I looked for one of 15 crystals that contain tin with a volume per atom of 24.680 Å³ within 0.700 Å³, calculating the candidates one by one with SevenNet-0 in SevenNet. The mean atomic mass of each candidate, which was already available, is shown in the table that follows.

```
candidate    structure  mean atomic mass (u)
ZrSnO4          I4_1/a                 45.66
Mg3MnNi8Sn4      Pm-3m                 67.01
SnPb4Se3S2        R-3m                124.85
RbTlSnF6          P3m1                 58.06
SnPb3Se4        P4/mmm                132.02
MgSnO3            Cmcm                 38.20
HfSnSe4          P-4m2                102.18
V6SnPb            Pm-3                 78.95
MgSnO3          I4/mcm                 38.20
La4InGe4Sn        P4/m                107.97
Si3Ge5Sn2         P3m1                 68.48
Ti2GeSnO8           P3                 34.59
HfCd2SnO6           Cm                 61.80
BeSnP2           I-42d                 47.42
Sr5CaGeSnO2       Amm2                 70.15
```

Among crystals that contain tin, a higher mean atomic mass usually goes with a larger volume per atom, at least in earlier results. That steered which candidates I picked. First up was SnPb3Se4, at 29.530 Å³. Too high, so I moved to a crystal with a lower mean atomic mass, namely La4InGe4Sn (107.97 u), which gave 26.668 Å³. A linear estimate based on the last two runs points to a mean atomic mass of about 91.26 u, so I took HfSnSe4, whose mean atomic mass of 102.18 u is the nearest remaining. It gave 24.890 Å³. This crystal fits the target, so no further candidates needed checking.